The task is to find the strain along [100] under uniaxial stress that brings the volume per atom of Mg2SiO4 (Pnma) to 10.60 Å³, within 0.01 Å³. Calculations with PET-OMat-S in UPET answer it. We restrict the search to -4.5, -3, -1.5 and 0 %, since the setup allows runs at these settings only.

The first result is 10.70 Å³, at 0 %. The result so far is too high. Since stretching a crystal usually gives it more volume, the search moves to -1.5 %, which gives 10.60 Å³. This lies within the tolerance, and the search closes after two runs.